This part searches for a value of the biaxial strain in the (0001) plane that brings the maximum atomic spin moment of ScMn2Sb2 (P-3m1) to 3.238 μB. Results within 0.005 μB count as a match. The method is PW91, and the program is VASP 6.6.1. These calculations start from structures that had already been relaxed with PBEsol. Results can be computed for -2.4, -1.2, 0, +1.2 and +2.4 %, but not for any other setting.

At -1.2 %, the first run gives 3.211 μB.

The first result is too low. It is not yet clear which way to go. To find out, a run at 0 % follows. It gives 3.235 μB. This value is close enough to 3.238 μB. No further runs are needed.